Here the task is to find the biaxial strain in the (010) plane that brings the in-plane stress of TiTaSi4 (F222) to 8.97 GPa, with a tolerance of 1.00 GPa. The runs are done with PBEsol in CP2K. For this question I work with the settings -2, -1, +1 and +2 % only, because those are the ones at which a run can be done.

To start, I take +1 % and get 4.68 GPa. The current result is too low. I use the fact that more stretching needs more tensile stress, so +2 % is the natural next step. It gives 8.88 GPa. That is within the tolerance, so I stop here.